### AlInAsP (P3m1): setting the mean nearest-neighbour distance by changing the share of As replaced by Sb

For AlInAsP (P3m1), the share of As replaced by Sb is changed until the mean nearest-neighbour distance is 2.500 Å, within 0.004 Å. All runs are done with PBE in GPAW 26.7.0. Only the values 0, 33.3, 66.7 and 100 % can be sampled in the calculations.

A first run at 100 % yields 2.581 Å. Run one used the outermost setting, and the value came out too high. The remaining settings are all on one side. The search moved to 66.7 %. This run gave 2.553 Å.

A straight line through the last two runs reaches the target at about 4 %. The nearest available setting is 0 %, which gives 2.499 Å. The value is within the tolerance. No further runs are needed. The search took three runs.